I ask at which biaxial strain in the (001) plane the density of KLaRu2O6 (Amm2) reaches 6.42 g/cm³, within 0.02 g/cm³, and answer it with r2SCAN+rVV10 calculations in the unnamed plane-wave code. The available settings are limited to 0, +1.5, +3 and +4.5 %. No other settings can be run.

The first run, at +1.5 %, gives 6.45 g/cm³. With the value too high at this point, I use the fact that stretching a crystal usually lowers its density. Accordingly I run +4.5 % next, which gives 6.26 g/cm³. The target lies between the results at +1.5 % and +4.5 %, so I run next at +3 %, between the two. It gives 6.36 g/cm³. The target of 6.42 g/cm³ lies between the results for +1.5 % and +3 %, which are neighbouring settings, but neither result is within the tolerance. The closest is +1.5 %, with 6.45 g/cm³. A straight line between the two results reaches the target at about +2.0 %.